Among 12 crystals that contain zinc, we look for one whose Grüneisen parameter is 1.63, to within 0.05. Each candidate is calculated in turn with PBEsol, using VASP 6.6.1. The following table gives, for each candidate, the Debye temperature obtained in earlier calculations.

```
candidate	structure	elastic Debye temperature (K)
ZnAg2SnS4	I-42m	233.59
ZnAlInSe4	I-4	235.42
Zn4SeO3	P-43m	336.42
ZnCdSe2	R3m	218.05
Ba2ZnWO6	Fm-3m	399.65
MgZn2Te3	P3m1	205.43
Mg3ZnO4	Cm	514.15
MgZnTe2	P3m1	194.17
ZnGeN2	R-3m	589.96
Zn4TeO3	P-43m	290.70
ZnCd2S3	I-4m2	251.49
RbZnF3	cubic perovskite	383.03
```

In earlier results for crystals that contain zinc, the crystals whose Debye temperature is higher mostly have a Grüneisen parameter that is larger. This trend guides the choice. The first candidate is ZnGeN2, whose Grüneisen parameter comes out as 2.32. Since the value is too high, the next candidate is Ba2ZnWO6, with a lower Debye temperature of 399.65 K. Its result is 1.80. By a linear estimate the target should lie at a Debye temperature of about 337.43 K. No remaining candidate is closer than Zn4SeO3, at 336.42 K, and its result is 0.83. A straight line through the last two points meets the target at a Debye temperature of about 388.57 K. The nearest candidate left, RbZnF3 with 383.03 K, gives 1.55. The search therefore finishes without finding the crystal it was meant to find. From the values obtained and the rule behind the choice of candidates, one expects that crystal to have a Debye temperature in the range from 383.03 K to 399.65 K. The candidates still untried all lie outside this range. The closest value seen so far is 1.55, obtained for RbZnF3.